Using SevenNet-l3i5+D3(BJ) in SevenNet, we determined the biaxial strain in the (010) plane required for the in-plane stress of Y6TaNbO14 (C2/m) to equal -5.2 GPa within 0.5 GPa. Runs are available at -1.5, -0.75, +0.75 and +1.5 % and at no other settings.

The first run was performed at +1.5 % and gave 4.6 GPa. The value obtained so far was too high. Since more stretching needs more tensile stress, the next run used +0.75 %, which gave 2.4 GPa. From a linear estimate through the last two runs, the target should be reached at roughly -1.84 %. At -1.5 %, the closest accessible setting, the value was -4.9 GPa. With this value inside the tolerance, the search was concluded.